For YSc2N3 (Cmcm) I look for the thickness of a film with (001) faces at which the electron affinity comes to 2.359 eV, within 0.040 eV, using B3LYP calculations in the unnamed code. The geometries used here come from an earlier relaxation with r2SCAN, which is a different method. Runs are possible at 4.7, 7, 9.3 and 11.7 Å, and at no other settings.

The first run, at 4.7 Å, gives 1.580 eV. My first run used a setting at one end of the range, and the value came out too low. That leaves settings on one side only, so I try 9.3 Å next, which gives 2.242 eV. The value moved towards the target without reaching it, so I go further, to 11.7 Å. It gives 2.338 eV. That is within the tolerance, so I stop here.